This memo sets out a search for the pressure giving Si7Ge (Pmm2) a lattice parameter b of 7.6493 Å within 0.0050 Å, using rSCAN calculations in GPAW. Calculations can only be run at the following settings: 0, 1, 2, 3 and 4 GPa.

The first run, at 0 GPa, gives 7.7392 Å. Because pressure usually shortens the lattice parameters, a value that is too high points towards 1 GPa. That setting is run next and yields 7.7127 Å.

A straight line through the last two runs reaches the target at about 3.4 GPa. The nearest available setting is 3 GPa, which gives 7.6630 Å. On a linear estimate the target lies at roughly 3.6 GPa, so the next run was at 4 GPa. It gives 7.6397 Å. No setting meets the tolerance. The target of 7.6493 Å lies between the results for 3 GPa and 4 GPa, which are neighbouring settings, but neither is close enough. The nearer is 4 GPa, at 7.6397 Å. A straight line between the two results reaches the target at about 3.6 GPa.